# Strain along [100] under uniaxial stress and the volume per atom of SiGeN2O (Cm)

For SiGeN2O (Cm), the question was at which strain along [100] under uniaxial stress its volume per atom would equal 12.639 Å³, within 0.007 Å³. It was answered with PET-MAD-S 1.6 calculations run in UPET 0.3.1. Runs were possible only at -1.5, -1, -0.5 and 0 %.

The starting point was 0 %, where the value came out as 12.736 Å³. The last value was too high. The next setting, -0.5 %, was taken from the side indicated by the fact that stretching a crystal usually gives it more volume, and the run gave 12.689 Å³. A linear estimate from the last two runs put the target at about -1.03 %, so the next run was at -1 %, the closest setting available. It gave 12.643 Å³. The result matched the target of 12.639 Å³ within the tolerance, and no further runs were made.